My aim was a crystal with a defect formation energy of 1.209 eV, within 0.100 eV, chosen from 14 sulfur vacancies. I calculated each candidate's defect formation energy in turn with rVV10 in the unnamed plane-wave code. I started from earlier calculations, which provide the maximum shift of a host atom of every candidate, as listed below.

\begin{tabular}{lrrr}
\hline
candidate & crystal structure & defect & max. shift of a host atom (Å) \\
\hline
VPtSnS6 & Cm & S vacancy (next to 2 Sn and 1 V), cell of 26 atoms & 0.55 \\
Mo2Te3S & P3m1 & S vacancy, cell of 23 atoms & 0.14 \\
Pt5Se8S2 & Cm & S vacancy (site 1 of 2), cell of 29 atoms & 0.09 \\
SiSnS4 & P-4m2 & S vacancy (next to 2 Sn), cell of 23 atoms & 0.24 \\
Al4TeSeS2 & P3m1 & S vacancy (site 2 of 2), cell of 71 atoms & 0.15 \\
TaSn4S10 & P-3m1 & S vacancy (site 3 of 5), cell of 44 atoms & 0.11 \\
MoTeS & Cm & S vacancy (site 3 of 3), cell of 26 atoms & 0.08 \\
Mo2Te2SeS & Cm & S vacancy (site 2 of 2), cell of 23 atoms & 0.12 \\
PbSnS2 & Amm2 & S vacancy (5-fold site), cell of 23 atoms & 0.44 \\
W4Te5S3 & P3m1 & S vacancy (site 2 of 3), cell of 47 atoms & 0.06 \\
WMoSe3S & P3m1 & S vacancy, cell of 23 atoms & 0.06 \\
W2Mo2Se3S5 & P3m1 & S vacancy (site 4 of 5), cell of 35 atoms & 0.05 \\
Mo2TeS3 & P3m1 & S vacancy (site 1 of 3), cell of 23 atoms & 0.04 \\
WMoS4 & P-3m1 & S vacancy (site 3 of 4), cell of 35 atoms & 0.08 \\
\hline
\end{tabular}

Earlier results for sulfur vacancies show that those with a larger maximum shift of a host atom mostly have a lower defect formation energy, and I used this to guide my choice.

First up is the S vacancy in MoTeS, with a defect formation energy of 3.370 eV. The result is above the target, so I picked the S vacancy in PbSnS2, whose maximum shift of a host atom is larger at 0.44 Å. It gives 2.231 eV. The value is too high, so the next candidate has a larger maximum shift of a host atom: the S vacancy in VPtSnS6, at 0.55 Å, giving 1.037 eV. The window I ended up with runs from 0.44 Å to 0.55 Å. That is where the maximum shift of a host atom of the crystal I wanted ought to fall, given the rule I followed and the numbers from three runs. But none of the candidates I had yet to try has a maximum shift of a host atom inside it. The closest was the S vacancy in VPtSnS6, at 1.037 eV.